The aim of this numerical experiment is to find, among 16 crystals that contain carbon, one whose mean nearest-neighbour distance is 2.1570 Å within 0.0100 Å. The mean nearest-neighbour distance is calculated with PBE in the unnamed plane-wave code, one candidate at a time.

The table below gives the known mean atomic mass of all candidates.

```
candidate   structure  mean atomic mass (u)
Si5GeC6          P3m1                  23.8
TaCrMoC3         P3m1                  60.8
HfAlWC            R3m                 100.3
TiSi5C6          P3m1                  21.7
Co8CN           Fm-3m                  49.7
TaWSiC            R3m                 101.2
PbP2H5CI3        Amm2                  55.6
Si5C             Amm2                  25.4
TiWC2          P4/mmm                  63.9
Ta2Nb3C5         R-3m                  70.1
TaNbCN           Pmm2                  75.0
Al2Co6C        P4/mmm                  46.6
Si7C3            Imm2                  23.3
Si14Ge4SnC         P1                  40.7
Si2GeC         Pmn2_1                  35.2
Hf3TiCN3          R3m                  79.7
```

Since earlier results for crystals that contain carbon show a larger mean nearest-neighbour distance mostly accompanying a higher mean atomic mass, this relation serves as a guide in the search.

1. The first candidate is Al2Co6C, for which the mean nearest-neighbour distance comes out as 2.1411 Å.
2. The result is below the target, so we continue with Co8CN, a candidate with a higher mean atomic mass (49.7 u), and obtain 2.0177 Å.
3. With Co8CN the value moved in the wrong direction, so the mean atomic mass alone does not decide the result. Nevertheless, the search is continued. To raise the value toward the target, a crystal with a higher mean atomic mass is chosen next: Ta2Nb3C5, at 70.1 u, which gives 2.2358 Å.
4. The straight line through the last two results hits the target near 62.7 u in mean atomic mass. Of the crystals left, TiWC2 is nearest, with 63.9 u. It comes out at 2.1604 Å.

With 2.1604 Å, TiWC2 satisfies the target of 2.1570 Å, and the search ends after four runs.